To find the biaxial strain in the (001) plane at which the effective hole mass of ZnSn7O8 (Pmm2) is 1.845 mₑ, within 0.020 mₑ, I ran a series of calculations with r2SCAN+D3(BJ) in VASP. I should add that I can only run the calculations at -1.5, -1, -0.5 and 0 % and at nothing in between.

The first setting was 0 %, with a result of 2.320 mₑ. Because the run at the end of the range already gave too high a value, the remaining candidates all lay on one side of it. Of those, -0.5 % was next, and it gave 2.138 mₑ.

From a linear estimate based on the last two runs, the target should lie near -1.30 %, so I went to the nearest available setting, -1.5 %, and got 1.849 mₑ. Since this lies within the tolerance, the search was complete after three runs.